# Pressure required for a target band gap in Pb5Te2SeS2 (I4mm)

Goal: a band gap of 0.204 eV for Pb5Te2SeS2 (I4mm), within 0.020 eV, set by pressure. All runs are PBEsol calculations in Quantum ESPRESSO. Permitted settings for the runs are 0, 0.5, 1, 1.5 and 2 GPa. Intermediate values are not available.

Run 1 is at 0 GPa: 0.457 eV. The first run already used a setting at the end of the range, and its value came out too high. That leaves only the settings on one side of it, so the next run uses 1 GPa. It gives 0.280 eV. A straight line through the last two runs reaches the target near 1.43 GPa. The nearest available setting, 1.5 GPa, gives 0.206 eV. The target is met within the tolerance, which ends the search.